Using SIESTA 5.4.2 with PBEsol, runs for AlGa7N8 (Cm) at different values of pressure are made until the band gap comes within 0.01 eV of 2.38 eV. No relaxation was part of these runs. The structures had already been relaxed with r2SCAN. Of all possible settings, only 0, 2, 4, 6 and 8 GPa can be used in a run.

The search starts at 8 GPa, which gives 2.45 eV.

With the starting run at the edge of the range and its value too high, all remaining candidates lie on one side. Result for 6 GPa: 2.38 eV. Close enough to 2.38 eV. Done after two runs.